For CaMgMo2N6 (Cm), the biaxial strain in the (010) plane giving a minimum direct gap of 1.060 eV, with a tolerance of 0.006 eV, was searched for. The calculations were carried out at the HSE06@PBE level using GPAW 26.7.0. Structural relaxation had been performed with r2SCAN before the calculations reported here. Runs are available at -2, -1, 0, +1 and +2 % only.

The search was started at 0 %. The result was 1.122 eV. With the value above the target and only one run available, a second point was required. At -1 %, 1.093 eV was obtained. The last two results, joined by a straight line, place the target at about -2.1 %. At -2 %, the nearest setting available, 1.063 eV was obtained. The tolerance is met, and the search is concluded with three runs in total.